# Si5Ge (Pmma): pressure needed for a chosen mean nearest-neighbour distance

This search looks for the pressure that brings the mean nearest-neighbour distance of Si5Ge (Pmma) to 2.341 Å, within 0.002 Å, using r2SCAN in GPAW 26.7.0. The settings open to us are limited to 0, 1.5, 3 and 4.5 GPa.

At 4.5 GPa the result is 2.330 Å.
Pressure usually brings the atoms closer together. With the current value too low, that points to 1.5 GPa, which gives 2.352 Å.
Following a straight line through the last two runs, about 3.0 GPa should hit the target. At 3 GPa, the nearest setting available, the result is 2.341 Å.
Close enough to 2.341 Å, and the search stops here.